This section describes how I searched 8 crystals that contain titanium for a degree of spin polarisation near the Fermi level of 51.3 % (within 4.0 %), computing the degree of spin polarisation near the Fermi level for each candidate in turn with BLYP in SIESTA. All calculations used structures that had previously been relaxed with PBEsol.

I used the already known mean atomic masses of the candidates, collected in the following table.

| candidate | mean atomic mass (u) |
|---|---|
| TiTaO4 (R-3m) | 49 |
| Ti2Co (I4/mmm) | 52 |
| TiVO4 (Cmmm) | 27 |
| TiFeSb (half-Heusler) | 75 |
| TiVO4 (R-3m) | 27 |
| TiNbO4 (I-4m2) | 34 |
| TiCu2Au (P4/mmm) | 93 |
| Ti2CoCu (P4/mmm) | 55 |

Among crystals that contain titanium, a higher mean atomic mass has mostly gone with a lower degree of spin polarisation near the Fermi level in earlier results, and I chose candidates accordingly. The degree of spin polarisation near the Fermi level of Ti2Co, the first candidate, is 5.1 %. To raise the result, I turned to TiVO4 (Cmmm), which has a lower mean atomic mass of 27 u. Its result is 99.4 %. From a linear estimate based on the last two results, the target corresponds to a mean atomic mass near 40 u. The closest remaining candidate is TiNbO4, with 34 u. Its result is 52.6 %. The search therefore ends here, with this crystal as the one sought.